This section finds the strain along [010] under uniaxial stress giving TaNb3N4 (Pmm2) a uniaxial stress of 9.0 GPa, within 1.0 GPa, using CHGNet 0.3.0+D3(BJ) calculations in the chgnet package. The data set contains runs at -3, -1.5, +1.5 and +3 % and at no other settings.

At -3 %, the first calculation yields -11.2 GPa.

Value so far: too low. Physically, more stretching needs more tensile stress. The search therefore moves to +1.5 %, with the result 3.9 GPa.

From the last two points, a straight line predicts the target at about +3.0 %. Running at +3 %, the nearest available value, gives 8.4 GPa.

The result matches 9.0 GPa within the tolerance. The search ends after three runs.

For reference, the complete list of runs follows, ordered by time of execution.

```
strain (%)  uniaxial stress (GPa)
-3                          -11.2
1.5                           3.9
3                             8.4
```